BAs (zinc blende) and pressure: a step-by-step search for a wanted volume per atom

This search asks which pressure gives BAs (zinc blende) a volume per atom of 12.60 Å³, with a tolerance of 0.04 Å³. The answer comes from a series of calculations with GFN1-xTB in tblite. Only 0, 3, 6 and 12 GPa are available as settings for the runs, and any answer must be chosen from among them.

Our first calculation, at 0 GPa, yields 13.06 Å³.
Because the current value is too high, we need to push it the other way. Here a basic physical fact helps: pressure lowers the volume per atom. Following it, we choose 6 GPa and obtain 12.61 Å³.
This is close enough to 12.60 Å³ to count as a match, so no further runs are needed. In total we made two runs.